The task is to find the share of Se replaced by Te at which the band gap of PtSeS (single layer) reaches 1.51 eV, within 0.03 eV. Calculations with PBE in FLEUR answer this. Calculations are available only at 0, 33.3, 66.7 and 100 %.

The search starts at 66.7 %. The result is 1.10 eV. This value is too low. One run does not show which way to go. A second run is therefore made at 0 %. It gives 1.50 eV. This value is close enough to the target. The search is complete.